# Matching a set mean nearest-neighbour distance among crystals of space group P6_3/mmc

The question is which of 9 crystals of space group P6_3/mmc reaches a mean nearest-neighbour distance of 1.9166 Å, within 0.0300 Å. Candidates are calculated one after another using MACE-MPA-0 in MACE. The table gives the mean atomic mass of each candidate, known in advance.

```
candidate  mean atomic mass (u)
LiIn2Cu3                   71.2
FeGe                       64.2
LaZnPd2                   104.3
SrMnO3                     38.1
TaMn2                      96.9
NbPt3                     169.5
AlN                        20.5
InAg2                     110.2
Al2W                       79.3
```

Guide for the choice: in earlier results for crystals of space group P6_3/mmc, mean atomic mass and mean nearest-neighbour distance mostly rise together, a higher mean atomic mass with a larger mean nearest-neighbour distance.

1. First candidate: Al2W, with a mean nearest-neighbour distance of 2.5153 Å.
2. That is too high, so the next candidate should have a lower mean atomic mass: AlN, with 20.5 u, which gives 1.9016 Å.

Close enough to 1.9166 Å, so this crystal is the one looked for.